Calculations with PBE, run in VASP 6.6.1, are made one candidate at a time to find which of 9 crystals of three elements reaches a formation energy of -1.6520 eV/atom, within 0.0500 eV/atom.

For every candidate, the mean atomic mass is known in advance and given below.

```
candidate,mean atomic mass (u)
CoCu2Mo (Amm2),70.5
Ta2NbGe6 (C222),99.0
TbFeP2 (P4/nmm),69.2
In2SbAs (Pmn2_1),106.6
CoAgO2 (P6_3mc),49.7
CoRu3Si8 (R-3m),48.9
Ge3SnSb4 (P-3m1),103.0
ZrCdSb2 (P3m1),111.8
CsCr2O6 (Fd-3m),37.0
```

Within crystals of three elements, those with a higher mean atomic mass have mostly shown a higher formation energy in earlier results, and this guides the search.

We start with ZrCdSb2, which gives -0.1164 eV/atom. The result lies above the target. The next candidate therefore has a lower mean atomic mass: CoRu3Si8, at 48.9 u, which gives -0.3169 eV/atom. To bring the value down, the search moves to a lower mean atomic mass. With 37.0 u, CsCr2O6 is chosen, and it gives -1.6448 eV/atom. This crystal is the one that was looked for, and the search ends here.